Which of 15 crystals that contain selenium has a band gap of 1.146 eV, to within 0.100 eV? To answer this, candidates are calculated one after another with PBE, using GPAW 26.7.0 with local orbitals. Before the present calculations, r2SCAN had been used to relax the crystal structures.

Each candidate's mean atomic mass, known beforehand, is given in the following table.

```
candidate,structure,mean atomic mass (u)
Zn3Cd3SeS5,P3m1,64
Be4TeSe3,P-43m,50
ZnCd4Se2S3,Imm2,77
Mg4TeSe3,P-43m,58
MgZn8CdSe10,P3m1,72
Cd3Hg3SeS5,P3m1,98
Sc2GeTe2Se2,I-4m2,82
GeSb2Te2Se2,I-4m2,104
GeBi2Te2Se2,I-4m2,129
HgPt2Se3,P-3m1,138
PbSe,rock salt,143
Mg4ZnSe2S3,Imm2,42
Cs2Ta2Se3S3,P3m1,96
Zn4TeSe3,P-43m,78
SnPb2Te2Se,Imm2,145
```

For crystals that contain selenium, a higher mean atomic mass has mostly been accompanied by a smaller band gap in earlier results. This relation is used to direct the search.

The search started from HgPt2Se3, for which the calculated band gap is 0.000 eV. The last result is too low, so a crystal with a lower mean atomic mass was taken next: GeSb2Te2Se2, with a mean atomic mass of 104 u. It gave 0.000 eV. The result lies below the target. Accordingly, Zn3Cd3SeS5 was selected, whose mean atomic mass of 64 u is lower. Its calculation yielded 1.223 eV. This identifies the crystal sought, and no further candidates need to be examined.